We seek the strain along [0001] under uniaxial stress that brings the volume per atom of InBP2 (P3m1) to 18.185 Å³, within 0.010 Å³, using MACE-MPA-0 calculations in MACE. Runs can be made only at 0, +1, +2 and +3 %.

First result, at +2 %, is 18.219 Å³. The value is too high. One run does not give the direction, so a second run follows at +3 %: 18.148 Å³. No setting meets the target. The neighbouring settings +2 % and +3 % give results on either side of 18.185 Å³, but neither lies within the tolerance. The closer is +2 %, with 18.219 Å³. Linear interpolation between the two results reaches the target at about +2.5 %.